At which pressure does the lattice parameter c of TiWCN (R3m) reach 14.9060 Å, within 0.0100 Å? Calculations with PBE in GPAW answer this. Runs could be performed at 0, 3, 6 and 12 GPa and at no other settings.

To begin with, a run at 0 GPa gives 15.0996 Å.

Here the value was too high, and pressure usually shortens the lattice parameters. The next setting chosen on that basis was 3 GPa, giving 15.0488 Å.

Drawing a straight line through the last two results puts the target near 11.4 GPa, so the next run is at 12 GPa, the closest setting available. It gives 14.9090 Å.

Since this is within the tolerance of the target value, the search was complete after three runs.